Calculations with PBEsol in VASP 6.6.1 are carried out at several values of the biaxial strain in the (001) plane until the minimum direct gap of CaF2 (fluorite) lies within 0.1 eV of 7.0 eV. Calculations are available at the following settings only: 0, +1.5, +3 and +4.5 %.

The first calculation, at 0 %, yields 7.5 eV. At the extreme setting used first, the value was too high. This leaves only the settings on one side to be tried. The run at +3 % gives 7.0 eV. The result meets the target within the tolerance, and the search stops here, after two runs.